## Control of the biaxial strain in the (001) plane to set the strain normal to the plane of SiGe (zinc blende)

We determine the biaxial strain in the (001) plane at which the strain normal to the plane of SiGe (zinc blende) reaches 0.68 % within 0.10 %, using MACE-MPA-0 calculations in MACE 0.3.16. Calculations are available only at the following settings: -1, -0.5, +0.5 and +1 %.

An initial run at +1 % gives −0.95 %. The result so far is too low. Given that a crystal that is stretched in a plane usually gets thinner across it, −0.5 % is chosen next and yields 0.48 %.

Proceeding in the same direction to −1 % gives 0.96 %. The target of 0.68 % falls between the results of the adjacent settings −1 % and −0.5 %, and neither result lies within the tolerance, so no setting qualifies. The best available is −0.5 %, giving 0.48 %. Interpolating linearly gives an estimate of about −0.71 %.

The table below lists every run in the sequence in which it was carried out.

| strain (%) | normal strain (%) |
|---|---|
| 1 | −0.95 |
| −0.5 | 0.48 |
| −1 | 0.96 |